Among 11 crystals that contain iodine, which has a minimum direct gap of 3.1 eV? We accept a deviation of 0.1 eV. The minimum direct gap comes from PBEsol+D3 calculations in GPAW, one candidate at a time. All crystal structures had been relaxed with PBE before these calculations.

As a guide, here is the known mean atomic mass of every candidate.

| candidate | mean atomic mass (u) |
|---|---|
| CaCdI2F2 (R-3m) | 74.0 |
| CaZnI2F2 (R-3m) | 66.2 |
| LiI (wurtzite) | 66.9 |
| AgI (wurtzite) | 117.4 |
| CaMgI2F2 (R-3m) | 59.4 |
| Zn2As3I (C2/c) | 80.4 |
| CuI (wurtzite) | 95.2 |
| Ag6TeSI2 (C2) | 106.1 |
| CaHgI2F2 (R-3m) | 88.7 |
| Hg2As3I (C2/c) | 125.5 |
| AgI (zinc blende) | 117.4 |

Among crystals that contain iodine, those with a higher mean atomic mass mostly have a smaller minimum direct gap, according to earlier results. The search follows this. Starting with CaMgI2F2, we obtain 3.3 eV. This lies above the target. We move to a higher mean atomic mass and pick CaZnI2F2 (66.2 u). It gives 3.0 eV. That matches the target of 3.1 eV. The search ends here.